Which of 12 crystals that contain zinc has a formation energy of -0.4579 eV/atom, within 0.0400 eV/atom? We answer this by calculating the formation energy with r2SCAN in VASP 6.6.1, one candidate after the other.

We start from the mean nearest-neighbour distance of the candidates, taken from earlier calculations and collected in the table below.

| candidate | structure | mean nearest-neighbour distance (Å) |
|---|---|---|
| TiZn2Co | Heusler | 2.57 |
| Mg3ZnSi2Ge2N8 | P1 | 1.85 |
| MgZn3Te2Se2 | Pm | 2.52 |
| Zn4PbSe2S3 | I4mm | 2.46 |
| ZnMoN2 | P3m1 | 2.09 |
| ZnS | P4_2/mnm | 2.30 |
| Zn6Te2Se3S | P3m1 | 2.46 |
| ZnCu2O3 | P-3m1 | 2.11 |
| ZnCdPb10Te12 | C2/m | 3.11 |
| Mg3ZnO4 | P-6m2 | 2.01 |
| Zn2AuGe | F-43m | 2.79 |
| ZnPtSi | half-Heusler | 2.52 |

For crystals that contain zinc, earlier results suggest that the formation energy is mostly higher when the mean nearest-neighbour distance is larger. The choice of candidates follows this trend. We start with ZnS, which gives -0.9319 eV/atom. The target lies above this result, so the search continues with MgZn3Te2Se2, which has a larger mean nearest-neighbour distance of 2.52 Å. It yields -0.8012 eV/atom. The linear estimate from the last two results is a mean nearest-neighbour distance of about 3.10 Å. We take ZnCdPb10Te12, the nearest candidate left with 3.11 Å, and obtain -0.4526 eV/atom. ZnCdPb10Te12 meets the target with -0.4526 eV/atom, after three runs.